## Determination of the biaxial strain in its plane that sets the mean nearest-neighbour distance of SiGe5P6 (single layer)

Calculations with PBEsol in GPAW 26.7.0 determine which biaxial strain in its plane brings the mean nearest-neighbour distance of SiGe5P6 (single layer) to 2.364 Å, within 0.002 Å. The available settings are restricted to 0, +1.2, +2.4 and +4.8 %.

A first calculation at +1.2 % gives 2.336 Å.

The current value is too low. Since stretching a crystal usually moves its atoms apart, the next run moves to +2.4 %, which gives 2.346 Å.

Fitting a straight line to the last two results puts the target near +4.6 %. The run is made at +4.8 %, the nearest available setting, and gives 2.365 Å.

With this result inside the tolerance of the target, the search is complete.